## ZnTe (P6_422): finding the biaxial strain in the (0001) plane that gives the wanted mean nearest-neighbour distance

We look for the biaxial strain in the (0001) plane at which the mean nearest-neighbour distance of ZnTe (P6_422) reaches 2.6481 Å, within 0.0010 Å, and answer this with LDA calculations in CP2K 2026.2. We restrict the search to 0, +0.75, +1.5 and +2.25 %, since the setup allows runs at these settings only.

Our first run uses +1.5 % and returns 2.6612 Å. The last run leaves the value too high. It is known that stretching a crystal usually moves its atoms apart. Accordingly, the next run takes 0 %, giving 2.6475 Å. The value is close enough to 2.6481 Å, so no further runs follow.